The question here is at which strain along [010] under uniaxial stress the volume per atom of W3MoO12 (Pmm2) reaches 13.82 Å³, to within 0.01 Å³. We answer it with PBEsol calculations in the unnamed plane-wave code. The calculations can only be run at the following settings: -3, -1.5, 0, +1.5 and +3 %.

Our first calculation is at 0 %. The result is 13.90 Å³. The result so far is too high. Since stretching a crystal usually gives it more volume, the next setting should lie on the side that corrects this, so we ran −3 %, which gave 13.79 Å³. From a linear estimate based on the last two runs, about −2.2 % should reach the target. The closest setting available is −1.5 %, giving 13.84 Å³. We were not able to reach the target within the tolerance. It lies between the results for −3 % and −1.5 %, two neighbouring settings, and no setting exists between them. The best we can report is −1.5 %, with 13.84 Å³. A linear estimate places the target of 13.82 Å³ at about −2.1 %.

Here are the same runs again as a table, in the order in which they were made.

```
strain (%)  volume per atom (Å³)
0                          13.90
−3                         13.79
−1.5                       13.84
```